We ask at which biaxial strain in the (0001) plane the mean nearest-neighbour distance of Pb3SeS2 (P-3m1) reaches 3.0224 Å, within 0.0010 Å. We answer this with PET-OMat-S calculations in UPET 0.3.1. Calculations are available only at -3, -2, -1 and 0 %.

The first run, at 0 %, gives 3.0310 Å.
The current result is too high. It is known that stretching a crystal usually moves its atoms apart. This points to -2 %, which yields 3.0124 Å.
A straight line through the last two runs reaches the target near -0.9 %. The nearest available setting is -1 %. It gives 3.0217 Å.
The search is complete after three runs, as this result lies within the tolerance.